Finding a crystal with a chosen maximum zone-centre phonon frequency without LO shift among crystals of four elements

Which of 10 crystals of four elements has a maximum zone-centre phonon frequency without LO shift of 378.5 cm⁻¹, within 20.0 cm⁻¹? We calculate the maximum zone-centre phonon frequency without LO shift one candidate at a time with PBE in VASP.

For each candidate, the mean nearest-neighbour distance has already been calculated, and these values are collected in the following table.

```
candidate    structure  mean nearest-neighbour distance (Å)
AlGaInP3            Cm                                2.409
Cs2LiLaI6        Fm-3m                                3.293
Tl3AsSe2S           Cm                                2.642
TiSnPb2O6          R3m                                2.088
SrHfSb2Se2        P4mm                                2.886
YTl2AuCl6        Fm-3m                                2.867
Co3IrSi3Ge          R3                                2.360
GaInAsN     I2_12_12_1                                2.212
Li2HfMoO6           C2                                1.969
LuYGaN3           Imm2                                2.268
```

Earlier results for crystals of four elements show that those with a larger mean nearest-neighbour distance mostly have a lower maximum zone-centre phonon frequency without LO shift, and this guided the choice of candidates.

1. Starting with Cs2LiLaI6, the calculated maximum zone-centre phonon frequency without LO shift is 165.2 cm⁻¹.
2. Since the result lies below the target, we turn to a crystal with a smaller mean nearest-neighbour distance, namely YTl2AuCl6 (2.867 Å), which yields 291.2 cm⁻¹.
3. A straight line through the last two results puts the target at a mean nearest-neighbour distance of about 2.572 Å. Of the remaining candidates, Tl3AsSe2S comes closest (2.642 Å), and it gives 328.0 cm⁻¹.
4. From the last two results, a linear estimate suggests a mean nearest-neighbour distance of about 2.333 Å. Among the remaining crystals, Co3IrSi3Ge (2.360 Å) lies nearest and gives 391.1 cm⁻¹.

This is the crystal that was sought, and the search ends here.